**Target density of ScN (rock salt) and the corresponding biaxial strain in the (001) plane**

Calculations with SevenNet-0 in SevenNet were used to find the biaxial strain in the (001) plane at which ScN (rock salt) attains a density of 4.23 g/cm³, within 0.01 g/cm³. Runs are restricted to the settings 0, +1.5, +3 and +4.5 %.

Initially, a value of 4.26 g/cm³ was obtained at 0 %. The result up to this point was too high. This, together with the fact that stretching a crystal usually lowers its density, led to +3 % being calculated next, and 4.10 g/cm³ was obtained. With the target enclosed by the runs at 0 % and +3 %, the setting +1.5 % was chosen in between. It yielded 4.19 g/cm³. No setting was found to meet the target. Results for 0 % and +1.5 %, which are adjacent among the available settings, enclose 4.23 g/cm³, yet both lie outside the tolerance. Linear interpolation places the target near +0.6 %. The closest result, 4.26 g/cm³, was obtained for 0 %.

The calculations described above are collected in the table that follows, in the order in which they were made.

| strain (%) | density (g/cm³) |
|---|---|
| 0 | 4.26 |
| 3 | 4.10 |
| 1.5 | 4.19 |